**Searching crystals that contain sodium for a given band gap**

Here the goal is a band gap of 7.96 eV, to within 0.50 eV, among 9 crystals that contain sodium. I did the calculations one by one with GLLB-SC in GPAW 26.7.0. The structures were relaxed beforehand with r2SCAN, not with the method used for these values. Here are the candidates with their known mean atomic mass:

| candidate | mean atomic mass (u) |
|---|---|
| NaBiTe2 (I4_1/amd) | 122 |
| Na2Hf3Cl8 (R3m) | 67 |
| KNa2CuO2 (I4mm) | 30 |
| NaBr (rock salt) | 51 |
| NaBF4 (Cmcm) | 18 |
| NaNO2 (Imm2) | 17 |
| Na4Br3Cl (Pm-3m) | 46 |
| NaF (rock salt) | 21 |
| NaSbS2 (C2/m) | 52 |

I chose the next candidate using a trend from earlier results: for crystals that contain sodium, a higher mean atomic mass mostly means a smaller band gap. I began with NaF. Its band gap comes out at 12.52 eV. This is too high, so a crystal with a higher mean atomic mass is next: NaBr, with 51 u. It gives 7.88 eV. This crystal is the one I was searching for.